Finding the strain along [001] under uniaxial stress that gives Hf8N5 (P-4m2) the volume per atom we want

We run UPET with PET-OMat-S on Hf8N5 (P-4m2) and change the strain along [001] under uniaxial stress until the volume per atom lands on 14.546 Å³, within 0.010 Å³. Here the calculations cover 0, +1.2, +2.4 and +3.6 % and no other settings.

At +1.2 %, our first calculation gives 14.446 Å³.
Right now we are too low. Here the physics helps: stretching a crystal usually gives it more volume. That points us to +3.6 %, which gives 14.641 Å³.
A straight line through our last two results says about +2.4 %. We pick +2.4 %, the setting nearest to it, and get 14.541 Å³.
We are within the tolerance now, so we can stop. In total it takes three runs.